The question addressed was at which strain along [11-20] under uniaxial stress the volume per atom of LaH2F (P6/mmm) attains 17.93 Å³, within 0.03 Å³. It was answered by PBE calculations performed with SIESTA. Runs are available at -2, -1, 0, +1 and +2 % only.

Initially, -1 % was used, and 17.54 Å³ was obtained. So far the result is too low. It is known that stretching a crystal usually gives it more volume. Accordingly, 0 % is chosen as the next setting, and 17.66 Å³ is obtained. Drawing a straight line through the last two points yields about +2.2 % for the target. The next run was therefore performed at +2 %, giving 17.92 Å³. The tolerance is met, and the search is concluded with three runs in total.